Biaxial strain in the (111) plane needed for a chosen volume per atom in GaSb (zinc blende)

The aim here is to find the biaxial strain in the (111) plane at which GaSb (zinc blende) has a volume per atom of 28.009 Å³, give or take 0.080 Å³. Each run uses r2SCAN+rVV10 in VASP 6.6.1. The available settings are limited to -1.2, 0, +1.2 and +2.4 %.

Run one is at +2.4 % and comes out at 29.599 Å³. The value so far is too high. Since stretching a crystal usually gives it more volume, the next run uses +1.2 %, which gives 29.056 Å³.

By a linear estimate from the last two points, the target sits at about −1.1 %. The run at −1.2 %, the closest available, gives 28.038 Å³. That is within tolerance of the target, so the search stops here after three runs.